**Setting the Sommerfeld coefficient of Ni3Ge (Cu3Au type) by adjusting the share of Ge replaced by Ga**

At which share of Ge replaced by Ga does the Sommerfeld coefficient of Ni3Ge (Cu3Au type) reach 4.9 mJ/(K²·mol of atoms), within 0.2 mJ/(K²·mol of atoms)? Calculations with PBEsol+DMFT in w2dynamics 1.1.5 on the bands of Quantum ESPRESSO 7.5 answer this. Before these calculations, the structures had been relaxed with r2SCAN. The DMFT results are for the paramagnetic state at 600 K. Calculations can only be carried out at the following settings: 0, 33.3, 66.7 and 100 %.

The first run, at 33.3 %, gives 3.6 mJ/(K²·mol of atoms). The first result falls short of the target. A second point is needed to see the direction, so we calculate at 100 % and get 5.9 mJ/(K²·mol of atoms). A linear estimate based on the last two runs gives about 71 %. Running at the nearest setting, 66.7 %, yields 4.8 mJ/(K²·mol of atoms). This meets the target of 4.9 mJ/(K²·mol of atoms) within the tolerance, and the search ends.

The runs described so far are summarised in the following table, in the order they were made.

```
share replaced (%),Sommerfeld coefficient γ (mJ/(K²·mol of atoms))
33.3,3.6
100,5.9
66.7,4.8
```